**Searching crystals of space group Pm that contain phosphorus for a chosen formation energy**

We look for the crystal among 12 crystals of space group Pm that contain phosphorus whose formation energy is -0.1483 eV/atom, within 0.0100 eV/atom, and calculate the formation energy of one candidate at a time with PBE in the unnamed plane-wave code.

The table below collects the mean nearest-neighbour distance of every candidate, taken from earlier calculations.

| candidate | mean nearest-neighbour distance (Å) |
|---|---|
| Al12Sb2As9P | 2.4759 |
| Ga4In4AsP7 | 2.4474 |
| Ga4SbAsP2 | 2.4350 |
| Al2GaIn2P5 | 2.4232 |
| Zr2AsP3S12 | 2.1250 |
| AlGa2InP4 | 2.4045 |
| AlGa4In3P8 | 2.4140 |
| Al2In2BiSbP2 | 2.5993 |
| AlTlAsP | 2.4756 |
| AlGa2As2P | 2.4266 |
| NbCrW2AsP | 2.5449 |
| FeMoBiP | 2.4409 |

Earlier results indicate that, within crystals of space group Pm that contain phosphorus, the formation energy is mostly higher where the mean nearest-neighbour distance is larger. This trend guides the selection.

1. We begin with Ga4SbAsP2 and obtain -0.2794 eV/atom.
2. That is too low, so the next candidate has a larger mean nearest-neighbour distance: NbCrW2AsP, at 2.5449 Å. It gives -0.1532 eV/atom.

This meets the target of -0.1483 eV/atom, so this crystal is the one sought.